**Biaxial strain in the (0001) plane as a handle on the band gap of LaYAl2O6 (R32)**

The task is to find the biaxial strain in the (0001) plane that brings the band gap of LaYAl2O6 (R32) to 4.54 eV, within 0.01 eV, using PBE in Quantum ESPRESSO. Before guessing, remember that the setting can only be -2.4, -1.6, -0.8 and 0 %, because those are the runs we are able to do.

Starting with 0 %, the result is 4.59 eV.

Look at where we started: an end of the range, and the value was already too high. Only one direction is left, so we go to -0.8 %, which gives 4.58 eV.

Since the step was in the right direction but too small, -1.6 % is next, and it gives 4.54 eV.

Close enough to 4.54 eV, and the search ends after three runs.